# Screening crystals of space group P3m1 by band gap

The question here is which of 11 crystals of space group P3m1 has a band gap of 0.66 eV, within 0.07 eV. We calculate the band gap one candidate at a time, with revPBE in GPAW 26.7.0.

We already have the mean atomic mass of all candidates. Here it is:

```
candidate  mean atomic mass (u)
BaAlSiH                    48.4
TiTa2VC2                   80.8
Pb2TeSe                   155.2
Ga5InAsP5                  57.8
Ga3AlN4                    36.5
Al2InAs3                   65.6
SiC                        20.0
InBN2                      38.4
NbGaC2                     46.7
TaMoN                      97.0
TaSi2Ge2C                  65.7
```

In earlier results for crystals of space group P3m1, the band gap was mostly smaller where the mean atomic mass was higher. We use that to pick the next candidate.

Our first calculation is for TaSi2Ge2C, with a result of 0.00 eV.

Too low, so we pick a candidate with a lower mean atomic mass. Ga3AlN4 has 36.5 u and gives 1.97 eV.

A straight line through the last two results puts the target at a mean atomic mass of about 55.9 u. Of the candidates left, Ga5InAsP5 comes nearest with 57.8 u, and it gives 0.65 eV.

That matches 0.66 eV within the tolerance, so this crystal is the one, found after three runs.